The task is to find the thickness of a film with (10-10) faces that brings the electron affinity of AlSb (wurtzite) to 3.424 eV. A deviation of up to 0.020 eV is accepted. We use PBEsol in VASP 6.6.1. Only the settings 3.8, 7.5, 11.3 and 15 Å are available for runs.

We start at 11.3 Å. The result is 3.913 eV. This lies above the target. To learn which way to go, a second run follows at 7.5 Å. It yields 3.910 eV. The last step went the right way but not far enough. So the next run is at 3.8 Å, further on. It gives 3.421 eV. The search ends here. The setting 3.8 Å gives 3.421 eV, which meets the target.